It is to be determined which of 11 chromium-doped crystals reaches a maximum gap near the Fermi level of 1.19 eV, with a tolerance of 0.06 eV. The calculations are run one candidate at a time in the unnamed plane-wave code, with r2SCAN. Values of distance to the site's neighbours, known for each candidate from previous calculations, are summarised in the following table.

| candidate | crystal structure | defect | mean distance to neighbours (Å) |
|---|---|---|---|
| Hf3N4 | I-43d | Cr-doped, cell of 28 atoms | 2.2984 |
| CdSe | wurtzite | Cr-doped, cell of 36 atoms | 2.5406 |
| BiFeO3 | R3c | Cr-doped, cell of 40 atoms | 2.0956 |
| CuSbS2 | Pnma | Cr-doped, cell of 32 atoms | 2.4026 |
| ZnSnP2 | I-42d | Cr-doped, cell of 32 atoms | 2.3241 |
| ZrSiO4 | I4_1/amd | Cr-doped, cell of 48 atoms | 1.7405 |
| Ni2SiO4 | spinel | Cr-doped, cell of 28 atoms | 1.8013 |
| TiNiO3 | R-3 | Cr-doped, cell of 40 atoms | 2.0017 |
| CaV2O5 | Pmmn | Cr-doped, cell of 32 atoms | 1.6858 |
| GaCuSe2 | I-42d | Cr-doped, cell of 32 atoms | 2.5280 |
| PbSe | rock salt | Cr-doped, cell of 54 atoms | 2.7995 |

The candidates were chosen with the help of a trend seen in earlier results for chromium-doped crystals: where the distance to the site's neighbours is larger, the maximum gap near the Fermi level is mostly smaller. First, Cr-doped ZrSiO4 is tried, giving 1.82 eV. The result is above the target. Cr-doped BiFeO3, whose distance to the site's neighbours is larger (2.0956 Å), is calculated next, and 1.75 eV is obtained. With the result above the target, Cr-doped CuSbS2 is calculated next, as its distance to the site's neighbours of 2.4026 Å is larger. This yields 0.29 eV. Following a straight line through the last two results, a distance to the site's neighbours of about 2.2134 Å should fit. Cr-doped Hf3N4, with 2.2984 Å, is the nearest remaining and gives 0.56 eV. Search outcome: no match. According to the guiding rule and the values computed so far, the wanted crystal should have a distance to the site's neighbours in the range 2.0956 Å to 2.2984 Å. No candidate left untested falls within this range. The closest value, 1.75 eV, was given by Cr-doped BiFeO3.